**Determination of the share of Si replaced by Ge that sets the maximum zone-centre vibration frequency of SiO2 (P4_2/mnm)**

The aim is to find the share of Si replaced by Ge at which SiO2 (P4_2/mnm) has a maximum zone-centre vibration frequency of 901 cm⁻¹, within 5 cm⁻¹. The maximum zone-centre vibration frequency is calculated with LDA in VASP. Runs are possible only at the following settings: 0, 25, 50, 75 and 100 %.

The search starts at 100 %, which gives 841 cm⁻¹. Because the starting setting lies at the edge of the range and its result is too low, the remaining settings all lie on one side. Of these, 50 % is run next and yields 900 cm⁻¹. The value is within the tolerance. The search ends.